To determine at which biaxial strain in the (0001) plane the strain normal to the plane of TiAg3 (P6_3/mmc) comes to 0.862 % (within 0.200 %), we performed a series of EAM calculations with LAMMPS. Runs can be carried out only at -2, -1, +1 and +2 %, with no intermediate settings.

Starting at +2 %, we obtain -1.490 %. So far the value is too low. It is known that a crystal that is stretched in a plane usually gets thinner across it, and the search therefore continues with -1 %, for which we obtain 0.755 %. Since this is within the tolerance, the search is complete after two runs.